This section describes a search for the biaxial strain in the (0001) plane that brings the Fermi velocity of CoRh (P3m1) to 3.093 ×10⁵ m/s, within 0.020 ×10⁵ m/s. All runs use PBE in GPAW. All calculations were performed on structures that had been relaxed beforehand with PBEsol. Calculations are available only at the following settings: -2.4, -1.2, 0, +1.2 and +2.4 %.

The search begins at 0 %, where the result is 3.014 ×10⁵ m/s. The value falls short of the target, but one run alone does not indicate the direction of change. A second calculation at −2.4 % gives 3.201 ×10⁵ m/s. Fitting a straight line to the two most recent runs gives an estimate of about −1.0 %. The nearest setting that can be used is −1.2 %, where the result is 3.107 ×10⁵ m/s. This value agrees with the target of 3.093 ×10⁵ m/s within the tolerance, so no further run is required.